# Which of the crystals that contain aluminium meets the shear modulus target

Among 10 crystals that contain aluminium, one with a shear modulus of 84 GPa, within 5 GPa, is sought. Each candidate gets its own PBEsol calculation in VASP. Formation energy of each candidate, from earlier calculations:

| candidate | formation energy (eV/atom) |
|---|---|
| AlCuIr (half-Heusler) | 0.05 |
| Al2Ga2InP5 (I-4m2) | −0.42 |
| HfAlAu2 (Heusler) | −0.55 |
| LaScAl2O6 (Fm-3m) | −3.20 |
| ZnAlCo (half-Heusler) | −0.01 |
| AlPt3 (I4/mcm) | −0.72 |
| BaCaAlRuO6 (F-43m) | −2.39 |
| LuYAl2O6 (P4/mmm) | −3.31 |
| TiAl3Ni4 (Im-3m) | −0.60 |
| AlGaIn2O4 (P-3m1) | −1.89 |

Guide for the choice: in earlier results for crystals that contain aluminium, formation energy and shear modulus mostly move in opposite directions, a higher formation energy with a lower shear modulus.

1. BaCaAlRuO6 is calculated first and gives 102 GPa.
2. The value lies above the target. A higher formation energy is called for, and AlGaIn2O4, at −1.89 eV/atom, gives 85 GPa.

The search ends here, with this crystal as the answer.